# ZnTe (zinc blende) and its ionisation energy: a scan of thickness of a film with (110) faces

To find the thickness of a film with (110) faces giving ZnTe (zinc blende) an ionisation energy of 5.176 eV (tolerance 0.005 eV), a series of PBE calculations was carried out in Quantum ESPRESSO. The settings open to calculation are limited to 6.6, 10.9, 15.3 and 19.7 Å.

The initial calculation, at 19.7 Å, returns 5.144 eV. With the first result too low at an end of the range, only one side of the settings was left to try. Setting 15.3 Å came next and yielded 5.153 eV. This moved towards the target but fell short. A run further on, at 6.6 Å, gives 5.236 eV. The results at 6.6 Å and 15.3 Å bracket the target. A run at 10.9 Å, which lies between them, gives 5.173 eV. This meets the target within the tolerance, so the search is complete after four runs.